### Finding the strain along [100] under uniaxial stress at which SiGe5P6 (Cm) reaches a given volume per atom

The task is to determine at which strain along [100] under uniaxial stress the volume per atom of SiGe5P6 (Cm) comes to 19.79 Å³ within 0.03 Å³. Each run is a PBE+D3(BJ) calculation in GPAW. The setting cannot be varied freely here, because results can be obtained at -1.2, 0, +1.2 and +2.4 % and at no other values.

We begin at 0 % and obtain 19.61 Å³.

So far the value is too low. Since stretching a crystal usually gives it more volume, the next setting should lie on the side that corrects this, and we therefore try +2.4 %, which gives 19.99 Å³.

A straight line through the last two runs reaches the target at about +1.1 %. The nearest available setting is +1.2 %, and it gives 19.80 Å³.

That is close enough to 19.79 Å³ to meet the tolerance, and the search is therefore finished.